At what pressure does the volume per atom of Al2PN (P3m1) reach 14.29 Å³, within 0.04 Å³? We answer this with r2SCAN+D3(BJ) calculations in GPAW 26.7.0. Runs are limited to 0, 2.5, 5 and 7.5 GPa, and no intermediate settings are available.

A first calculation is made at 0 GPa and gives 14.84 Å³. Physically, pressure lowers the volume per atom. As the value so far is too high, the next run was made with 5 GPa, which yields 14.30 Å³. This lies within the tolerance, and the search is complete after two runs in total.